We search 15 crystals that contain sulfur for a band gap of 3.13 eV, within 0.10 eV. Candidates are calculated one by one with PBEsol0 in PySCF. The structures were relaxed beforehand with PBEsol.

We already have the mean atomic mass for all candidates. The table lists it.

| candidate | mean atomic mass (u) |
|---|---|
| Zn2SeS (P3m1) | 60.4 |
| BaS3 (P-42_1m) | 58.4 |
| Pb3SeS2 (P-3m1) | 127.4 |
| Cd3HgTe2S2 (P3m1) | 107.1 |
| Zn2CdHgS4 (P3m1) | 71.5 |
| Zn4TeSe2S (P-42m) | 72.4 |
| Zn2SeS (P6_3mc) | 60.4 |
| Zn4Se3S (P-43m) | 66.3 |
| AgCSN (P6_3mc) | 41.5 |
| AuCSN (P6_3mc) | 63.8 |
| TaCu3S4 (P-43m) | 62.5 |
| CuCSN (P6_3mc) | 30.4 |
| AgAuS (Cmcm) | 112.3 |
| HgPbTeS (R3m) | 141.9 |
| KAuS (Cmcm) | 89.4 |

Earlier results on crystals that contain sulfur show mean atomic mass and band gap moving in opposite directions in most cases. So a higher mean atomic mass points to a smaller band gap. The first calculation, for Zn2SeS (P6_3mc), gives a band gap of 3.01 eV. Since the value is too low, the next candidate has a lower mean atomic mass. That is BaS3, with 58.4 u. Its result is 3.10 eV. That matches the target of 3.13 eV. The search ends here.